Which biaxial strain in the (010) plane gives NbW2MoSi8 (P2/m) a density of 8.031 g/cm³, within 0.008 g/cm³? Each run is an LDA calculation in VASP. Runs are limited to -0.5, 0, +0.5 and +1 %.

Initial setting +1 % gives 7.930 g/cm³. The value so far is too low. Since stretching a crystal usually lowers its density, the next setting is +0.5 %, which gives 7.979 g/cm³. Drawing a straight line through the last two results gives about -0.03 %. 0 % is the nearest setting and yields 8.029 g/cm³. This is within the tolerance, so the search ends.